At which number of layers does the band gap of SiS2 (P4_2/nmc) come to 1.918 eV, to within 0.006 eV? This question is addressed through rSCAN calculations carried out in GPAW. Prior to these calculations, the crystal structures had been relaxed with r2SCAN+D3(BJ). The runs are restricted to 1, 2, 3 and 4 layers, and no other settings are available.

The initial run was made at 2 layers and produced 1.973 eV. The result lies above the target. Since one run alone does not indicate the direction of change, a further calculation was performed at 1 layer. It gave 2.059 eV. The last step went in the wrong direction, so the next run was made on the other side, at 4 layers. It gave 1.919 eV. This value agrees with the target of 1.918 eV within the tolerance, and the search ends here.

The runs described above are listed below in the order in which they were carried out.

| layers | band gap (eV) |
|---|---|
| 2 | 1.973 |
| 1 | 2.059 |
| 4 | 1.919 |